# Finding the right strain along [100] under uniaxial stress for a chosen band gap in Li4BrCl3 (Cmmm)

The aim is to find the strain along [100] under uniaxial stress that gives Li4BrCl3 (Cmmm) a band gap of 5.517 eV, within 0.008 eV. This is worked out with a series of calculations using PBE in GPAW. The possible settings are -3, -2, -1 and 0 %. Runs at other values are not an option.

A first calculation at 0 % yields 5.411 eV. The opening run sat at one end of the range of settings, and its value was too low. With only one direction left to explore, we move to -1 %, which produces 5.467 eV. Drawing a straight line through the last two results puts the target near -1.9 %. We take -2 %, the closest setting on offer, and get 5.522 eV. This meets the target of 5.517 eV within the tolerance, so no further runs are needed. In all, the search took three runs.